The search covers 13 crystals that contain zinc, with a density of 5.688 g/cm³, within 0.100 g/cm³, as the aim. One candidate at a time is calculated with PBE in VASP. Each candidate's mean atomic mass, known beforehand, is given below.

| candidate | mean atomic mass (u) |
|---|---|
| Mg3ZnS4 (P1) | 33.3 |
| Ca4Zn3 (P6/mmm) | 50.9 |
| ZnCdSe4S2 (P6/mmm) | 69.7 |
| ZnSn2N3 (R-3m) | 57.5 |
| ZnS (R-3m) | 48.7 |
| Zn2SnN2 (P-3m1) | 55.5 |
| ZnS7 (Pm-3m) | 36.2 |
| Zn2SnN2 (Pmmm) | 55.5 |
| CaZn2Sb2 (P-3m1) | 82.9 |
| ZnBe2O3 (P3m1) | 21.9 |
| Zn3PbO (Pm-3m) | 83.9 |
| Zn2SnO3 (P-3) | 49.6 |
| Zn2CdSe3 (P-4m2) | 80.0 |

For crystals that contain zinc, earlier results show that a higher mean atomic mass mostly goes with a higher density, and this guides the choice.

The calculation for Ca4Zn3, taken first, yields 2.781 g/cm³. This result is too low, so a crystal with a higher mean atomic mass is taken next: Zn3PbO, with a mean atomic mass of 83.9 u. It gives 8.064 g/cm³. A straight line through the two latest results suggests a mean atomic mass near 69.1 u. The remaining crystal closest to it is ZnCdSe4S2 (69.7 u), with a result of 3.601 g/cm³. Drawn through the last two results, a straight line meets the target at a mean atomic mass of about 76.3 u. Nearest among those left is Zn2CdSe3, at 80.0 u. It yields 5.671 g/cm³. The crystal sought is thus found, its value meeting the target of 5.688 g/cm³ within the tolerance.